Matching a target band gap within crystals that contain aluminium

Among 12 crystals that contain aluminium, we look for a band gap of 5.51 eV, within 0.20 eV, by computing one candidate at a time with PW91 in ABINIT 10.8.3. We relax all crystal structures with PBEsol before these calculations.

We list the known mean atomic mass of the candidates below.

| candidate | structure | mean atomic mass (u) |
|---|---|---|
| CaAl2 | cubic Laves | 31.3 |
| GaAl3As4 | P3m1 | 56.3 |
| AlAs | wurtzite | 51.0 |
| Y3AlO6 | R3 | 39.0 |
| KNa2AlF6 | Fm-3m | 22.6 |
| Al2Ga2Sb3As | Pm | 79.2 |
| GaAlP2 | R3m | 39.7 |
| ScAlInN3 | P3m1 | 38.1 |
| SrAl2 | cubic Laves | 47.2 |
| AlInO3 | P6_3/mmc | 38.0 |
| AlGa2BN4 | Pm | 29.2 |
| Al2Ga3Sb4As | Imm2 | 82.5 |

The choice of candidates follows a trend seen in earlier results for crystals that contain aluminium. In these, a higher mean atomic mass usually comes with a smaller band gap. The search begins with ScAlInN3, which yields 1.73 eV. This is too low, so we turn to a crystal with a lower mean atomic mass: KNa2AlF6, with a mean atomic mass of 22.6 u, gives 5.45 eV. This crystal is therefore the one we look for, and the search ends.